The aim is the biaxial strain in the (10-10) plane at which SrTiO3 (R-3) has a mean nearest-neighbour distance of 2.0025 Å, to within 0.0004 Å. Calculations use r2SCAN in the unnamed plane-wave code. The choice is limited to -1.5, 0, +1.5 and +3 %, since calculations are possible at these settings and at no others.

At 0 %, the first calculation gives 1.9995 Å. It is known that stretching a crystal usually moves its atoms apart. Because the current value is too low, the next run used +3 % and obtained 2.0025 Å. Since the result is within the tolerance, the search ends.